Finding the strain along [100] under uniaxial stress that gives Si5Sn3 (Cmm2) a target density

At which strain along [100] under uniaxial stress does the density of Si5Sn3 (Cmm2) come to 4.158 g/cm³, within 0.004 g/cm³? Calculations with PBEsol in VASP answer this. Results are available for -2, -1, 0, +1 and +2 %, and nowhere in between.

At 0 %, the starting run gives 4.141 g/cm³. So far the result is too low, and stretching a crystal usually lowers its density. This points to -2 % as the next setting. It gives 4.184 g/cm³. Following a straight line through the last two points, the target should be reached near -0.8 %. At -1 %, the closest available setting, the result is 4.161 g/cm³. That result is close enough to 4.158 g/cm³, and the search stops after three runs.

All runs from the description above are collected here in the order of execution.

```
strain (%)  density (g/cm³)
0                     4.141
-2                    4.184
-1                    4.161
```